The target is a mean nearest-neighbour distance of 2.320 Å for GaS (P6_3/mmc), within 0.001 Å. The setting to vary is the shear strain between [1-100] and [11-20]. Each run uses HSE06+D3 in VASP. The available settings are 0, +1.12, +2.25 and +3.38 %. No others can be used.

We start at 0 %. The result is 2.327 Å.

An extreme setting was tried first. The value there is too high. Only one direction is left open. Setting +2.25 % is run next. It yields 2.320 Å. This is within the tolerance. The search ends.